Target: a formation energy of −2.0509 eV/atom, with a tolerance of 0.0800 eV/atom. Candidates: 11 crystals of space group P3m1. Each is calculated in turn with revPBE+D3(BJ) in VASP. The mean atomic masses of all candidates are available beforehand and listed here:

| candidate | mean atomic mass (u) |
|---|---|
| Al2Ga3InSb6 | 92 |
| Al2Ga3InP6 | 47 |
| MgZnO2 | 30 |
| Al2Ga3InAs6 | 69 |
| Bi2TeSe | 156 |
| SiGe3O8 | 31 |
| Ge3Pb | 106 |
| CaZn5O6 | 39 |
| SiGe3 | 61 |
| Si3GeO8 | 24 |
| Al2Ga3InN6 | 38 |

Earlier results for crystals of space group P3m1 point to a trend. A higher mean atomic mass mostly comes with a higher formation energy, so we pick candidates accordingly.

Candidate one: Si3GeO8. Result: −2.3005 eV/atom. The result is below the target, which points to a crystal with a higher mean atomic mass. For Al2Ga3InN6, with a mean atomic mass of 38 u, the value obtained is −0.6770 eV/atom. The linear estimate from the last two results points to a mean atomic mass near 26 u. The nearest remaining crystal is MgZnO2 (30 u), which gives −2.0135 eV/atom. The result is close enough to −2.0509 eV/atom, so we have found the crystal we were after.